# A crystal with the target band gap among crystals of two elements

Which of 12 crystals of two elements has a band gap of 1.86 eV, within 0.20 eV? To answer this, I calculated the band gap of one candidate after another with B3PW91 in PySCF. Before these calculations, I relaxed all structures with r2SCAN. I used the already known mean atomic masses of the candidates, collected in the following table.

```
candidate	mean atomic mass (u)
CdTe (zinc blende)	120
PbTe (NiAs type)	167
HgSe (zinc blende)	140
SiSn (wurtzite)	73
CdS (zinc blende)	72
BaS (rock salt)	85
KBr (rock salt)	60
SnTe (rock salt)	123
TlCl (CsCl type)	120
CdS (wurtzite)	72
KCl (CsCl type)	37
Si7Ge (Pm)	34
```

In earlier results for crystals of two elements, the ones whose mean atomic mass is higher mostly have a band gap that is smaller. This trend, which I apply only within crystals of two elements, guided the choice.

The band gap of CdS (wurtzite), the first candidate, is 2.32 eV. Because this is too high, I picked BaS next, with a higher mean atomic mass (85 u). The calculation yields 3.64 eV. This does not follow the rule of thumb: BaS lies further from the target. The mean atomic mass alone therefore does not decide the result, and I continued. To bring the result down, I turned to CdTe, which has a higher mean atomic mass of 120 u. Its result is 1.78 eV. This crystal is therefore the one I was looking for.